At which strain along [0001] under uniaxial stress does the density of YScInN3 (P3m1) reach 6.47 g/cm³, within 0.01 g/cm³? Calculations with PBEsol in Quantum ESPRESSO should answer this. The choice is limited to -3, -2, -1 and 0 %. Settings in between can't be run.

We start at 0 % and get 6.37 g/cm³. The value so far is too low. Since stretching a crystal usually lowers its density, the next setting to try is −2 %. It gives 6.44 g/cm³. Going by a straight line through the last two results, the target should be near −2.9 %. At −3 %, the nearest setting, we get 6.48 g/cm³. This meets the target, and we stop.

Every calculation mentioned above appears below, in running order.

| strain (%) | density (g/cm³) |
|---|---|
| 0 | 6.37 |
| −2 | 6.44 |
| −3 | 6.48 |